At which strain along [010] under uniaxial stress does the minimum direct gap of Al3AsPN (Imm2) reach 0.33 eV, within 0.01 eV? WC calculations in GPAW answer this. Before these calculations, all structures had been relaxed with r2SCAN. Only the settings -1, -0.5, 0, +0.5 and +1 % can be computed.

Starting at 0 %, the value is 0.42 eV. This is too high, and a single run does not show which way to go. A second run at -1 % gives 0.33 eV. That result meets the target of 0.33 eV within the tolerance. The search stops after two runs.